The strain normal to the plane of W3MoSe8 (Imm2) depends on the biaxial strain in the (010) plane. We look for the biaxial strain in the (010) plane at which it equals 0.29 %, within 0.06 %. All runs use PET-MAD-S 1.6+D3(BJ) in UPET. Only the settings -2, -1, +1 and +2 % are available for the calculations.

We begin at +1 %. The result is -0.21 %.

We have a value that is too low. It is known that a crystal that is stretched in a plane usually gets thinner across it. That points the search toward -1 %. With -1 % we obtain 0.26 %. The value matches the target within the tolerance. The search is complete after two runs.